## Band gap across crystals of space group Pnma: search for a target value

This search goes through 8 crystals of space group Pnma, calculating the band gap of each in turn with LDA in VASP 6.6.1, until one reaches 2.971 eV within 0.100 eV. Prior to these calculations, r2SCAN was used to relax the structures. Known values of mean atomic mass for the candidates are as follows.

| candidate | mean atomic mass (u) |
|---|---|
| NaCdSb | 85.7 |
| PdGe | 89.5 |
| NiGe | 65.7 |
| CaH2 | 14.0 |
| TlAgTe | 146.6 |
| La3NbO7 | 56.5 |
| PtGe | 133.9 |
| Na3PO4 | 20.5 |

The choice is guided by earlier results for crystals of space group Pnma: where the mean atomic mass is higher, the band gap is mostly smaller.

For PtGe, the first candidate, the band gap is 0.000 eV. With the value too low, La3NbO7 is tried next for its lower mean atomic mass of 56.5 u. Result: 3.019 eV. The search ends here, after two runs: this crystal meets the target, 2.971 eV.